**The minimum direct gap of crystals that contain indium and the search for a set value**

The task: find, among 16 crystals that contain indium, one with a minimum direct gap of 0.61 eV, to within 0.08 eV. Each candidate is calculated separately with PBEsol in VASP 6.6.1. Earlier calculations give the formation energy of each candidate:

| candidate | structure | formation energy (eV/atom) |
|---|---|---|
| In2B3N5 | C2 | -0.449 |
| Al2GaInN4 | I-4 | -0.885 |
| Al4GaInN6 | P3m1 | -1.060 |
| ScInN2 | P4/mmm | -0.905 |
| AlIn2AsP2 | Imm2 | -0.304 |
| Sc2GaInN4 | Cm | -0.992 |
| AlIn2As3 | Cc | -0.272 |
| NaIn5S8 | F-43m | -0.655 |
| Al2InSbP2 | I-4m2 | -0.254 |
| Ga2In5P7 | R3m | -0.232 |
| ScIn3Cu4O8 | P2/m | -1.489 |
| Ga2InN3 | Immm | -0.021 |
| InCdPS | R3m | -0.403 |
| Ga3In2As3P2 | Cm | -0.271 |
| ScInO3 | Pmn2_1 | -2.476 |
| Al2In2BN5 | I-4m2 | -0.561 |

We use a trend from earlier results. In crystals that contain indium, the minimum direct gap is mostly smaller when the formation energy is higher.

The search begins with Al2InSbP2, which gives 0.87 eV. This is too high. So the next crystal should have a higher formation energy. We take Ga2InN3, with formation energy -0.021 eV/atom. It gives 0.49 eV. A straight line through the last two results reaches the target at a formation energy near -0.095 eV/atom. The closest candidate still left is Ga2In5P7 (-0.232 eV/atom), which gives 0.58 eV. So the search ends with this crystal, close enough to 0.61 eV.